Finding the biaxial strain in the (0001) plane that gives YAl3Ga2N6 (P3m1) a chosen band gap

For YAl3Ga2N6 (P3m1), we look for the biaxial strain in the (0001) plane that gives a band gap of 0.265 eV, to within 0.030 eV. Each run is a PBE calculation in Quantum ESPRESSO. The crystal structures used here had been relaxed beforehand with PBEsol. Only the settings -3.6, -2.4, -1.2 and 0 % are open to calculation, and no values in between can be tried.

At 0 %, the starting point, the result is 0.618 eV. An extreme setting was used first, and it produced a value above what we want. The search can only go one way from there. The next run, with -2.4 %, gives 0.269 eV. This is within the tolerance, and the search ends here after two runs.